Crystals that contain indium screened for a target band gap

Which of 13 crystals that contain indium has a band gap of 0.316 eV, within 0.050 eV? To answer this, the band gap is calculated with rSCAN in VASP for one candidate after another. Before these calculations, the structures were relaxed with PBEsol.

The known mean atomic mass of all candidates is listed below.

| candidate | mean atomic mass (u) |
|---|---|
| Ga2In4Sb3P3 (C2) | 88.1 |
| In10SbAs6P3 (P1) | 90.6 |
| Li6In5Cd (P3m1) | 60.7 |
| ScIn3N4 (P3m1) | 55.7 |
| Sc8AlInN10 (P4/m) | 32.1 |
| In2Sn2Se5 (Cm) | 95.8 |
| AlInBiAs (Pmm2) | 106.4 |
| AlGaIn2N4 (Cm) | 47.8 |
| In2AuSn2 (I4/mmm) | 132.8 |
| AlGa3In2AsP5 (Cm) | 58.0 |
| Sc2In2BN5 (R3m) | 40.0 |
| Ga5InSb3N3 (Cm) | 72.6 |
| YSc4In2N7 (Cm) | 42.6 |

In earlier results for crystals that contain indium, the mean atomic mass and the band gap mostly move in opposite directions, so that a higher mean atomic mass tends to mean a smaller band gap. The candidates are picked with this in mind. First, YSc4In2N7 is calculated, giving 1.256 eV. This is too high, so the next candidate has a higher mean atomic mass: In10SbAs6P3, whose mean atomic mass is 90.6 u. It gives 0.299 eV. This is the crystal the search was looking for.